Finding the wanted defect formation energy among point defects in crystals that contain indium

I search 12 point defects in crystals that contain indium for a defect formation energy of 6.0 eV, within 0.2 eV. Each candidate gets its own SevenNet-l3i5 calculation in SevenNet.

The table below lists the outward shift of the neighbours of each candidate from earlier calculations.

```
candidate	crystal structure	defect	mean outward shift of neighbours (Å)
AlGa4InN6	P3m1	Ga vacancy (site 1 of 4), cell of 35 atoms	0.26
Ga3InO6	Cm	O vacancy (site 4 of 6), cell of 29 atoms	0.12
Sc3Al3GaIn4BN12	P3	N vacancy (site 1 of 8), cell of 23 atoms	0.46
InN	rock salt	In vacancy, cell of 31 atoms	0.16
AlIn2N3	P3m1	N vacancy (site 2 of 6), cell of 35 atoms	-0.15
Sc2Al2InN5	Cm	N vacancy (next to 2 Al, 2 In and 2 Sc), cell of 29 atoms	0.01
InAlSb2	R3m	Sb vacancy (next to 3 Al and 1 In), cell of 27 atoms	-0.63
AlGaIn2O6	P-6m2	Ga-on-In antisite, cell of 30 atoms	-0.13
GaInTeSe	–	Te-on-Se antisite, sheet, cell of 36 atoms	0.04
Ga4InAs5	R3m	As vacancy (site 2 of 5), cell of 29 atoms	0.03
Al5InSb3As3	P3m1	Al-on-Sb antisite (site 1 of 3), cell of 36 atoms	-0.05
InBi2SbTe3Se3	–	Sb-on-Bi antisite (next to 4 Se and 2 Te), sheet, cell of 20 atoms	-0.05
```

I let earlier results for point defects in crystals that contain indium guide the choice. In those, the defect formation energy is mostly higher where the outward shift of the neighbours is larger.

The As vacancy in Ga4InAs5 goes first, at 2.6 eV. That is too low, so I take a crystal with a larger outward shift of the neighbours next: the Ga vacancy in AlGa4InN6, whose outward shift of the neighbours is 0.26 Å. It gives 6.9 eV. From the last two results, a straight line gives about 0.21 Å for the outward shift of the neighbours. I take the In vacancy in InN (0.16 Å), the nearest candidate left, and get 3.6 eV. After three runs, the search ends without a match. The results so far and the rule behind the search point to a crystal with an outward shift of the neighbours between 0.16 Å and 0.26 Å, but none of the untried candidates lies in that range. The closest value comes from the Ga vacancy in AlGa4InN6, at 6.9 eV.